Problem: 11 crystals of space group C2/c are candidates for a formation energy of −2.27 eV/atom, within 0.07 eV/atom. We calculate them one by one with PBE in CP2K.

Start from mean nearest-neighbour distance, known for each candidate from earlier calculations.

```
candidate  mean nearest-neighbour distance (Å)
BaNaCuO2                                 2.094
Sc3AlInN5                                2.174
AlCuSi2O6                                1.666
TaNb2C3                                  2.229
LuTaO4                                   1.954
NaVO3                                    1.840
HfTaVC3                                  2.174
BiSbO4                                   2.067
PtP2                                     2.274
HfTaWC3                                  2.206
Sc3InN4                                  2.231
```

Earlier results for crystals of space group C2/c show that a larger mean nearest-neighbour distance mostly goes with a higher formation energy. This guides the choice. First, BiSbO4. Its formation energy comes out as −1.16 eV/atom. Since the value is too high, NaVO3 follows, its mean nearest-neighbour distance being smaller at 1.840 Å. It yields −2.32 eV/atom. The search ends here: this crystal is the one sought, after two runs.